The task is to find, among 12 crystals that contain palladium, one with a Fermi velocity of 6.0 ×10⁵ m/s ± 0.1 ×10⁵ m/s. Candidates are calculated one by one with PW91 in GPAW. The structures were relaxed with PBE before these calculations.

The mean atomic mass of each candidate is already known:

```
candidate	mean atomic mass (u)
FePd (P4/mmm)	81.13
Fe2CoPd (P-6m2)	69.26
AgHgPd2 (C2/m)	130.32
CoPdPt (P3m1)	120.14
CoNiPd (P3m1)	74.68
CoCuPd (P3m1)	76.30
PdBi (R-3m)	157.70
CoPdGe (P3m1)	79.33
PdPt2 (CdI2 type)	165.53
CoNi2Pd (P-6m2)	70.68
MnFeNiPd (Pmmm)	68.97
AgAuPd2 (C2/m)	129.42
```

Earlier results for crystals that contain palladium show that a higher mean atomic mass mostly goes with a higher Fermi velocity. This guides the choice among the candidates.

The search starts with CoNi2Pd, whose Fermi velocity is 2.7 ×10⁵ m/s. The result is below the target, so a crystal with a higher mean atomic mass comes next. This is AgHgPd2, with 130.32 u. Its result is 6.0 ×10⁵ m/s. This crystal meets the target of 6.0 ×10⁵ m/s. The search stops here.